Using VASP 6.6.1 with PBE, we calculate the density of 11 crystals with the cubic perovskite structure that contain sulfur, one at a time, until one reaches 3.5 g/cm³ within 0.2 g/cm³. For all candidates, the mean atomic mass is known in advance:

| candidate | mean atomic mass (u) |
|---|---|
| TiSeS3 | 44.6 |
| TaInS3 | 78.4 |
| CdSeS3 | 57.5 |
| TaPtS3 | 94.4 |
| PtTeS3 | 83.8 |
| NbVS3 | 48.0 |
| LaRhS3 | 67.6 |
| InAsS3 | 57.2 |
| PtPbS3 | 99.7 |
| ZnAuS3 | 71.7 |
| CsWS3 | 82.6 |

We are guided by a trend from earlier results for crystals with the cubic perovskite structure that contain sulfur: a higher mean atomic mass mostly comes with a higher density.

The first candidate is PtPbS3, with a density of 7.6 g/cm³. The result is above the target. Next is NbVS3, with a lower mean atomic mass of 48.0 u, giving 4.3 g/cm³. The value is above the target. The next candidate should have a lower mean atomic mass. TiSeS3 has 44.6 u, and it gives 3.5 g/cm³. This crystal fits the search, and no further candidates need to be checked.